### Matching a target band gap within crystals that contain aluminium

A crystal is sought among 9 crystals that contain aluminium whose band gap lies within 0.1 eV of 2.1 eV. The candidates are calculated in turn with PBE0@PBE, run in GPAW. The structures used here come from an earlier relaxation with r2SCAN. The search is guided by the mean atomic mass, which is known for all candidates:

\begin{tabular}{lr}
\hline
candidate & mean atomic mass (u) \\
\hline
YAlGa2N4 (I-4) & 38.92 \\
Al2AsP (F-43m) & 39.96 \\
AlGa2In3As2P4 (Cm) & 65.39 \\
AlIn2BN4 (Pm) & 40.43 \\
YAlO3 (P3m1) & 32.78 \\
AlGaIn2As2P2 (Fmm2) & 67.27 \\
Al5GaAs3P3 (P3m1) & 43.53 \\
GaAl3N4 (Cc) & 25.84 \\
BaAl2SnO6 (I-42m) & 40.60 \\
\hline
\end{tabular}

For crystals that contain aluminium, earlier results suggest that a higher mean atomic mass usually comes with a smaller band gap, so the choice follows that trend. For GaAl3N4, chosen first, the result is 5.2 eV. The result is above the target. The next candidate should have a higher mean atomic mass, and AlGa2In3As2P4 (mean atomic mass 65.39 u) gives 2.1 eV. This matches the target of 2.1 eV within the tolerance. The crystal sought has been found.